The Debye temperature of Al3GaSb4 (P-43m) is to be brought to 307 K, within 5 K, by choosing the share of Sb replaced by As. Calculations use PET-MAD-S 1.6 in UPET. Only the settings 0, 25, 50, 75 and 100 % are available for calculation.

The search starts at 100 %, which gives 364 K. A value that is too high at the end of the range leaves only one direction open. This was the case for the first run. The next run used 50 %. The calculation gave 309 K. The deviation from 307 K is within the tolerance. In total, the search took two runs.